Among 9 crystals of space group I4/mcm that contain tellurium, we look for a band gap of 1.1 eV, within 0.1 eV. One candidate at a time, PBE calculations in GPAW give the band gap. Earlier calculations give the volume per atom for every candidate, as the following table shows.

```
candidate  volume per atom (Å³)
NaInTe2                   32.01
ZnSnTe2                   28.56
GaTe                      28.45
InTlTe2                   34.34
KInTe2                    35.90
LiInTe2                   29.72
InTe                      33.24
CdPbTe2                   30.64
RbInTe2                   38.41
```

Earlier results for crystals of space group I4/mcm that contain tellurium show that those with a larger volume per atom mostly have a larger band gap. We use this to guide the choice. We start with InTlTe2, which gives 0.5 eV. We need a higher result, so we take RbInTe2, with a larger volume per atom of 38.41 Å³. The calculation gives 1.1 eV. So this crystal is the one we look for, found after two runs.